## Setting the maximum gap near the Fermi level of CaCd2C3N6 (C2/m) by share of N replaced by O

I ran mBJ in VASP to find the share of N replaced by O at which CaCd2C3N6 (C2/m) reaches a maximum gap near the Fermi level of 3.938 eV. The tolerance was 0.050 eV. The geometries come from an earlier relaxation with r2SCAN. That is not the method behind the values here. Any run would have to use one of 0, 5.56, 8.33 and 16.67 %.

The first run, at 0 %, gives 4.228 eV.

Since the first run already used a setting at the end of the range, there was nowhere to go but back. Its value had been too high. I moved to 5.56 %. That run gives 3.944 eV.

That result meets the target within the tolerance. No further runs are needed.